For LiCoO2 (R-3m), we searched for the biaxial strain in the (0001) plane at which the density equals 4.876 g/cm³ to within 0.010 g/cm³, using PBE as implemented in the unnamed plane-wave code. The setting can take only the values 0, +1, +2 and +3 %, and no other values were available for the calculations.

We started at +2 %, which gives 4.811 g/cm³. At this point the value is too low. It is known that stretching a crystal usually lowers its density. Following this, we chose +1 %, which gives 4.878 g/cm³.

The result falls within the tolerance, which completes the search after two runs. An interpolation between the runs places the exact target of 4.876 g/cm³ at about +1.03 %.